Target: a lattice parameter c of 6.6291 Å for HfSi (NiAs type), within 0.0010 Å. Calculations with PBE in VASP 6.6.1 search over pressure. Only the settings 0, 1.5, 3, 4.5 and 6 GPa are available for runs.

A first calculation at 3 GPa yields 6.6342 Å.

It is known that pressure usually shortens the lattice parameters. With the current value too high, the next setting is 4.5 GPa, giving 6.6293 Å.

That meets the target of 6.6291 Å within tolerance. The search stops here, after two runs.